### Locating the biaxial strain in the (010) plane that yields the required mean nearest-neighbour distance in HfTiSi2O8 (Pmmm)

The mean nearest-neighbour distance of HfTiSi2O8 (Pmmm) is calculated at several values of biaxial strain in the (010) plane with PET-OMAD-S+D3(BJ) in UPET 0.3.1, until it reaches 1.843 Å to within 0.002 Å. Runs can be carried out at -4.5, -3, -1.5 and 0 %, and nowhere in between.

The search begins at -1.5 %, which gives 1.826 Å.

At this stage the result is too low. It is known that stretching a crystal usually moves its atoms apart, so the search moved to 0 %, which gave 1.842 Å.

As this is within the tolerance around the target, the search ends.